**Finding the biaxial strain in the (001) plane for a set density in LaAu (Cmcm)**

Runs with r2SCAN in the unnamed plane-wave code determine the biaxial strain in the (001) plane at which LaAu (Cmcm) has a density of 10.14 g/cm³, within 0.01 g/cm³. Runs are possible at -1, -0.5, 0, +0.5 and +1 % only.

Starting at −0.5 %, the calculation gives 10.10 g/cm³. The current value is too low. It is known that stretching a crystal usually lowers its density. This points the search to −1 %, and the run there gives 10.14 g/cm³. This lies within the tolerance, so the search stops here.